**Dependence of the density of ScAuGe (P6_3mc) on pressure**

The question is at which pressure the density of ScAuGe (P6_3mc) reaches 9.8 g/cm³, within 0.1 g/cm³. Calculations with r2SCAN in VASP 6.6.1 answer it. Calculations are available only at 0, 5, 10 and 15 GPa, so the answer must be chosen from these settings.

In the first run, at 0 GPa, the value obtained is 9.3 g/cm³. The value so far is too low. Since pressure raises the density, the next run uses 5 GPa, which gives 9.7 g/cm³. This agrees with the target of 9.8 g/cm³ within the tolerance, so the search ends after two runs.